Task: set the biaxial strain in the (001) plane so that the in-plane stress of Ni7PtSiGe7 (Cm) is -1.499 GPa, within 0.300 GPa. Method: PBEsol. Program: the unnamed code. Only the settings -1.6, -0.8, +0.8 and +1.6 % can be computed.

First run at +1.6 %. Result: 2.613 GPa.

The value so far is too high. Since more stretching needs more tensile stress, the next setting is -0.8 %. It gives -1.669 GPa.

This matches -1.499 GPa within the tolerance. The search stops after two runs.